For 14 crystals that contain titanium, a density of 3.08 g/cm³ is sought, within 0.20 g/cm³. One candidate at a time is calculated, using PBEsol in the unnamed code.

The candidates are listed below, with their known mean atomic mass.

```
candidate           mean atomic mass (u)
HfTi2N3 (I4/mmm)                      53
TiNbCo6 (P-6m2)                       62
NaLaTi2O6 (P4/mmm)                    35
TiTaNbO6 (C2/m)                       46
Ti4Ni3PdSi4 (Pm)                      49
TiAlCN (R3m)                          25
ZrHfTi2MoN5 (Cm)                      53
Ti2MoSi6 (C222)                       40
Ca2ZrTiO6 (I4/m)                      32
HfTiPb2O6 (I4mm)                      74
TiAl5 (R-3c)                          30
HfTiO4 (P-3m1)                        48
Hf2TiTaO8 (Pmm2)                      59
TiNb2Co7Mo3 (R3m)                     72
```

Among crystals that contain titanium, a higher mean atomic mass has mostly been found together with a higher density. The choice of candidates is guided by this.

For Ti2MoSi6, taken first, a density of 4.90 g/cm³ is found.

The value is too high. The next candidate, TiAl5, has a lower mean atomic mass (30 u). For it, 3.17 g/cm³ is obtained.

This crystal is accordingly the one looked for, and no further crystals are examined.